**The effective electron mass across crystals of space group Cm that contain oxygen: a search for one value**

Our goal is an effective electron mass of 1.055 mₑ, within 0.040 mₑ, among 11 crystals of space group Cm that contain oxygen. We compute the effective electron mass of one candidate after another with PBEsol in GPAW.

Previous calculations supply the minimum direct gap for all candidates, which the table shows.

| candidate | minimum direct gap (eV) |
|---|---|
| Zr3HfO8 | 4.7 |
| MgZnGe2O6 | 1.8 |
| MgZnSi2O6 | 3.5 |
| MgZnCd2O4 | 0.4 |
| Mg3Zn5O8 | 1.4 |
| AlInO3 | 2.1 |
| HfIn2GeO7 | 2.5 |
| MgSiO3 | 1.7 |
| TaBi2SbO8 | 3.0 |
| Zn4S3O | 0.7 |
| MgZnSn2O6 | 1.7 |

Among crystals of space group Cm that contain oxygen, a larger minimum direct gap mostly goes with a larger effective electron mass, according to earlier results. This guides our next pick.

We start with MgZnSn2O6, whose effective electron mass comes out at 0.243 mₑ. The value is too low. Next comes MgZnSi2O6, whose minimum direct gap of 3.5 eV is larger, and it gives 0.383 mₑ. That is too low, so we turn to a crystal with a larger minimum direct gap: Zr3HfO8, with 4.7 eV. It gives 2.383 mₑ. With a target of 1.055 mₑ, the results and the search rule bound the minimum direct gap below by 3.5 eV and above by 4.7 eV. No untried candidate lies within these bounds, so the search stops after three runs without a result. The closest result is that of MgZnSi2O6, 0.383 mₑ.